### Which biaxial strain in its plane gives C (single layer) the wanted maximum zone-centre phonon frequency without LO shift

The aim was to find the biaxial strain in its plane at which the maximum zone-centre phonon frequency without LO shift of C (single layer) reached 1668.0 cm⁻¹, within 20.0 cm⁻¹. Calculations with LCBOP in LAMMPS were used. Runs were possible only at -2.4, -1.2, 0, +1.2 and +2.4 %.

At 0 %, the first run gave 1526.2 cm⁻¹. One run below the target left the direction open, so the next was made at −2.4 %. It gave 1729.1 cm⁻¹.

A straight line through the two latest runs gave about −1.7 % for the target, so the next run was at −1.2 %, the closest available. It gave 1624.5 cm⁻¹. No available setting satisfied the tolerance. The two neighbouring runs, −2.4 % and −1.2 %, enclosed 1668.0 cm⁻¹ between them. The nearer result belonged to −1.2 % (1624.5 cm⁻¹), and linear interpolation indicated about −1.7 %.